The question is at which biaxial strain in its plane the mean nearest-neighbour distance of WAsBr (single layer) reaches 2.593 Å, within 0.001 Å. It is answered by calculations with r2SCAN in GPAW 26.7.0. At settings other than 0, +0.5, +1 and +2 %, no runs could be done.

Starting at 0 %, one obtains 2.584 Å. It is known that stretching a crystal usually moves its atoms apart. With the current value too low, the search therefore moves to +1 %, where the result is 2.588 Å. A straight line fitted through the two latest points meets the target near +2.25 %. The closest setting available, +2 %, yields 2.593 Å. Since this value satisfies the tolerance, the search terminates after three runs.